To find a crystal with a formation energy of −0.7899 eV/atom, within 0.1000 eV/atom, among 11 crystals that contain lead, we calculate the formation energy of the candidates one by one, with PBEsol in VASP 6.6.1. For every candidate we already have the mean atomic mass, and the table gives it.

| candidate | structure | mean atomic mass (u) |
|---|---|---|
| SnPbSeO2 | P4/mmm | 87 |
| K2PdPbO4 | I-4m2 | 57 |
| Sc2Pb2Te5 | Cm | 127 |
| BaPbF6 | R-3m | 57 |
| MgZr2PbO6 | Pmm2 | 51 |
| Zr2TiPb3O9 | P3m1 | 66 |
| Be2Pb2As3P | R3m | 86 |
| TiNbPb2O6 | I4mm | 65 |
| Rb2PbO3 | Cmcm | 71 |
| BaZrNbPbO6 | Pmmm | 62 |
| Mg2Pb3As3 | P4mm | 112 |

Among crystals that contain lead, a higher mean atomic mass has mostly gone with a higher formation energy in earlier results. We use this to decide which candidate to try.

Our first choice is BaZrNbPbO6. The result is −2.7277 eV/atom.

We are below the target, so we move to a higher mean atomic mass and take Mg2Pb3As3 (112 u). The result is −0.0159 eV/atom.

Too high. The next candidate, SnPbSeO2, has a lower mean atomic mass of 87 u and gives −0.8446 eV/atom.

This is the crystal we were looking for, and the search ends here.